Volume per atom of Cu (hcp) as a function of biaxial strain in the (0001) plane

This search determines the biaxial strain in the (0001) plane that brings the volume per atom of Cu (hcp) to 11.57 Å³ (tolerance 0.03 Å³). Each run is a PET-OMAD-S calculation in UPET. Runs are available only at -2, -1, 0, +1 and +2 %.

Run 1 at -2 %: 11.04 Å³.

Because stretching a crystal usually gives it more volume, a value that is too low calls for a move toward 0 %. That run gives 11.34 Å³.

A linear estimate from the last two runs puts the target near +1.5 %. The closest setting available is +2 %, and it yields 11.63 Å³.

The target lies between the results at 0 % and +2 %, so the next run is at +1 %, which gives 11.48 Å³.

No setting meets the target. The neighbours +1 % and +2 % bracket 11.57 Å³ without either falling within the tolerance. +2 % comes closest, at 11.63 Å³, and linear interpolation places the target near +1.6 %.